**Screening crystals of space group R-3m that contain nitrogen for a target band gap**

Of 12 crystals of space group R-3m that contain nitrogen, which reaches a band gap of 2.02 eV (tolerance 0.10 eV)? Each candidate is calculated in turn with optB88-vdW in CP2K.

Candidates and their mean nearest-neighbour distance from prior calculations:

```
candidate  mean nearest-neighbour distance (Å)
MgCN2                                   1.4835
SrCN2                                   1.5930
ZrWN2                                   2.2105
ZrRuN2                                  2.2054
CdCN2                                   1.5264
ZrIN                                    2.4719
ZrTiN2                                  2.1919
ZrTi3N4                                 2.1567
GaAlN2                                  2.0721
CaCN2                                   1.5475
Sc3AlN4                                 2.1900
HfGeN2                                  2.2854
```

The choice of candidate relies on earlier results for crystals of space group R-3m that contain nitrogen, in which a larger mean nearest-neighbour distance mostly came with a smaller band gap.

First candidate: ZrTiN2, with a band gap of 0.00 eV.

Being below the target, this result points to a crystal with a smaller mean nearest-neighbour distance. CaCN2, whose mean nearest-neighbour distance is 1.5475 Å, gives 3.52 eV.

Since the value is above the target, GaAlN2 follows, with its larger mean nearest-neighbour distance of 2.0721 Å. It gives 1.99 eV.

That matches the target within tolerance. The search ends with this crystal.